The task is to find, among 12 crystals that contain cadmium, one with a bulk modulus of 81.0 GPa (within 4.0 GPa). Candidates are calculated one by one using PBE in VASP.

Earlier calculations give the mean nearest-neighbour distance for each candidate:

| candidate | structure | mean nearest-neighbour distance (Å) |
|---|---|---|
| CdSnO3 | R-3 | 2.1185 |
| Zn2CdO3 | P3m1 | 2.0241 |
| Cs2CdF4 | I4/mmm | 2.4791 |
| Zn2CdHgS4 | P3m1 | 2.4330 |
| LiCd | P4/mmm | 2.8838 |
| ZnCd2Te3 | P3m1 | 2.7699 |
| MgCdSe2 | R3m | 2.6249 |
| MgCd2Te2S | Imm2 | 2.6915 |
| In2Cd | antifluorite | 3.0339 |
| Li4ZnCd3P4 | P-43m | 2.5802 |
| MgCdO2 | P4/mmm | 2.2900 |
| CdSnF4 | R-3m | 2.3994 |

Among crystals that contain cadmium, a larger mean nearest-neighbour distance has mostly gone with a lower bulk modulus in earlier results. That guides the choice here.

First up is Zn2CdO3, with a bulk modulus of 110.9 GPa. That is above the target. A crystal with a larger mean nearest-neighbour distance should help, so MgCdO2 (2.2900 Å) is next, giving 136.5 GPa. Against the rule of thumb, MgCdO2 ends up further from the target. The mean nearest-neighbour distance is not the only thing that matters here. Since the result is too high, we turn to MgCd2Te2S, which has a larger mean nearest-neighbour distance (2.6915 Å). It gives 40.0 GPa. The linear estimate is a mean nearest-neighbour distance of about 2.5209 Å. Cs2CdF4, whose mean nearest-neighbour distance is 2.4791 Å, comes nearest and gives 31.5 GPa. With Cs2CdF4 the result moved further from the target, so the mean nearest-neighbour distance is only a rough guide. We continue. Since the result is too low, we turn to CdSnF4, which has a smaller mean nearest-neighbour distance (2.3994 Å). It gives 80.5 GPa. This is the one. No further candidates are needed.